The aim is to find, among 14 crystals that contain oxygen, one whose Debye temperature is 228.82 K to within 10.00 K. Each candidate is calculated in turn with SevenNet-0, using SevenNet.

Below is the mean atomic mass for all candidates, known before the search starts.

\begin{tabular}{lrr}
\hline
candidate & structure & mean atomic mass (u) \\
\hline
Sc2TiBiO6 & R3 & 44.28 \\
Ca4OF6 & P4\_2/nmc & 26.39 \\
Ba2TiPbO6 & Amm2 & 62.57 \\
Bi4PIO4 & C2/m & 105.78 \\
BaTaO3 & cubic perovskite & 73.26 \\
Y2AlInO6 & R3 & 41.56 \\
Hf2GeSnO8 & Pmmm & 56.36 \\
Zn2SO & P-4m2 & 44.70 \\
Sr2I2O & Cmmm & 89.01 \\
Na8TiSiO8 & P1 & 21.55 \\
HfTi2NbO8 & Pmmm & 41.26 \\
RbZn2BCl2O3 & R32 & 38.44 \\
NbSbO5 & Cmc2\_1 & 42.09 \\
Hf2TiSnC2O2 & Pm & 72.45 \\
\hline
\end{tabular}

In earlier results for crystals that contain oxygen, the ones whose mean atomic mass is higher mostly have a Debye temperature that is lower, so the mean atomic mass is a useful guide here. To start, we calculate Ca4OF6 and get 470.90 K. Being too high, this points towards a higher mean atomic mass. The candidate BaTaO3, with a mean atomic mass of 73.26 u, gives 414.91 K. The value lies above the target, and Bi4PIO4, whose mean atomic mass of 105.78 u is higher, is tried next. The result is 220.60 K. This is the crystal we were looking for, so the search stops here.